# Finding the share of Sb replaced by Bi at which GaSb (zinc blende) has a desired lattice parameter a

To establish the share of Sb replaced by Bi at which the lattice parameter a of GaSb (zinc blende) equaled 6.1104 Å to within 0.0100 Å, a series of PBEsol calculations was run in the unnamed code. Only the settings 0, 25, 50, 75 and 100 % were available for the calculations.

The starting point was 75 %, with a result of 6.2759 Å. The result exceeded the target. Since one run could not indicate the direction, a further run followed at 25 %, which gave 6.1654 Å. A straight line through the last two runs reached the target at about 0 %. The nearest available setting, 0 %, gave 6.1116 Å. With this value within the tolerance, the search ended.